The question is which biaxial strain in the (001) plane brings the in-plane stress of AlPt (CsCl type) to -0.954 GPa, within 0.200 GPa. It is answered by PET-OMAD-S calculations carried out with UPET 0.3.1. Runs are available at -1.5, -0.75, +0.75 and +1.5 % and at no intermediate or further settings.

The first run, at -0.75 %, gives 0.333 GPa.
Too high a value was obtained. With only one run the direction is unknown, so a second one is done at +0.75 %. It gives -0.986 GPa.
Since this is close enough to -0.954 GPa, the search is complete.